Pressure and the change in volume per atom of Ba2Hf2SO5 (Pmmm): locating a target value

Exercise: at which pressure does the change in volume per atom of Ba2Hf2SO5 (Pmmm) reach -4.11 %, within 0.30 %? We answer this with calculations using PET-OMat-S in UPET. The allowed settings are 3, 6, 9 and 12 GPa. We cannot run a calculation at any other setting.

First, a run at 12 GPa. This gives -7.58 %. The first run used a setting at one end of the range, and its value is too low. Only settings on one side remain. The next run uses 9 GPa. It gives -5.96 %. By a linear estimate, the target is reached at about 5.6 GPa. We take 6 GPa, the nearest setting. The run gives -4.19 %. This is within the tolerance, so the search ends.